Here the target is a formation energy of -0.98 eV/atom, within 0.06 eV/atom. There are 12 crystals of space group Cm that contain nitrogen to choose from. We work through them one at a time with PBE in VASP 6.6.1. From earlier calculations we have the volume per atom of all candidates. The table lists them.

| candidate | volume per atom (Å³) |
|---|---|
| ZrNb2CrN4 | 10.8 |
| Y2Sc3Al3N8 | 11.6 |
| Ga3Sb3As2N4 | 18.6 |
| ZrHfTa2Nb2N6 | 11.1 |
| CuAgN2O4 | 16.3 |
| NaLiSi4N6 | 10.4 |
| Al5GaIn2As6N2 | 21.2 |
| Nb3Mo5N8 | 10.4 |
| Ga2Sb2AsN3 | 20.1 |
| Al2Ga3InAs2N4 | 15.3 |
| Ga5Sb2PN2 | 19.6 |
| AlIn5AsPN4 | 18.3 |

Earlier results for crystals of space group Cm that contain nitrogen show a pattern. Those with a larger volume per atom mostly have a higher formation energy. This guides our choice. Ga5Sb2PN2 comes first. Its formation energy is -0.04 eV/atom. That is too high. So we pick a crystal with a smaller volume per atom: Y2Sc3Al3N8, whose volume per atom is 11.6 Å³. It gives -1.41 eV/atom. A straight line through the last two results puts the target at a volume per atom of about 14.1 Å³. Of the candidates left, Al2Ga3InAs2N4 comes nearest, at 15.3 Å³, and it gave -0.31 eV/atom. The search ends here without a match. The results so far and the rule behind the search suggest that the wanted crystal should have a volume per atom between 11.6 Å³ and 15.3 Å³. None of the untried candidates falls in that range. The closest result was that of Y2Sc3Al3N8, at -1.41 eV/atom.